At which pressure does the density of TiWN2 (R-3m) reach 10.84 g/cm³, within 0.01 g/cm³? Calculations with PET-OMat-S in UPET 0.3.1 are used to find out. The available settings are limited to 0, 1.5, 3 and 6 GPa.

The first run, at 1.5 GPa, gives 10.89 g/cm³. 0 GPa comes next, because the value is too high and pressure raises the density. This run gives 10.84 g/cm³. That falls within tolerance, which finishes the search in two runs.